# Mean nearest-neighbour distance of MgZnSeS (P3m1) as a function of pressure

Runs with MS2 in GPAW are used to find the pressure at which MgZnSeS (P3m1) reaches a mean nearest-neighbour distance of 2.39 Å. A deviation of up to 0.01 Å is accepted. The runs are limited to 0, 1.5, 3 and 6 GPa.

At 0 GPa, the first run yields 2.43 Å. The value so far is too high. We know that pressure usually brings the atoms closer together. This points to 3 GPa as the next setting. It gives 2.39 Å. The tolerance is met, so the search ends. It took two runs in total.